**Volume per atom of W3MoS8 (P-6m2) as a function of biaxial strain in the (0001) plane**

Task: find the biaxial strain in the (0001) plane at which W3MoS8 (P-6m2) has a volume per atom of 17.96 Å³, give or take 0.05 Å³. Each run uses PET-OMat-S+D3(BJ) in UPET 0.3.1. Runs are only possible at -1.2, 0, +1.2 and +2.4 %.

We start at 0 %. The result is 17.60 Å³.

The current value is too low. It is known that stretching a crystal usually gives it more volume. This points towards +2.4 %, which gives 18.26 Å³.

A straight line through the last two runs reaches the target at about +1.3 %. The nearest setting available is +1.2 %. It gives 17.93 Å³.

This meets the target of 17.96 Å³. We stop here.

All of these runs are collected in the following table. They appear in the order they were carried out.

```
strain (%)  volume per atom (Å³)
0                          17.60
2.4                        18.26
1.2                        17.93
```